At which biaxial strain in the (0001) plane does the band gap of BaNaBi (P-62m) come to 0.82 eV, within 0.01 eV? This was determined from HSE06@PBE calculations performed in GPAW. Structural relaxation had been performed separately, using PBEsol, before the properties were calculated. Runs are available at 0, +0.75, +1.5 and +2.25 % and at no other settings.

The first calculation, at 0 %, gave 0.97 eV. An extreme setting was used for the first run, and its value exceeded the target. The remaining candidates therefore all lay to one side of it. Moving to +1.5 % gave 0.82 eV. With this value inside the tolerance, the search was concluded.